Calculations at the Vashishta level in LAMMPS were used to locate the biaxial strain in the (110) plane at which InP (zinc blende) attains a mean nearest-neighbour distance of 2.5477 Å, to within 0.0020 Å. Runs can be carried out only at -2, -1, 0, +1 and +2 %, with no intermediate settings.

Starting at 0 %, we obtain 2.5411 Å.
It is known that stretching a crystal usually moves its atoms apart. As the value reached so far is too low, the search moves to the side this points to, where +1 % gives 2.5466 Å.
With 2.5466 Å at +1 %, the target of 2.5477 Å is reached after two runs.